The density of AlIn4P5 (Imm2) depends on the biaxial strain in the (100) plane, and the task is to find the setting at which it equals 4.366 g/cm³ within 0.007 g/cm³. All calculations use PET-OMat-S in UPET. For this question, the available settings are -2.4, -1.6, -0.8 and 0 %. Runs at any setting in between cannot be made.

As a starting point, a run at -1.6 % yields 4.324 g/cm³.

Stretching a crystal usually lowers its density, as is known from physics. With the current value too low, this fixes the side on which the next setting lies, and -2.4 % was therefore run. Its result was 4.369 g/cm³. The value now agrees with the target of 4.366 g/cm³ within the tolerance, and the search is complete after two runs.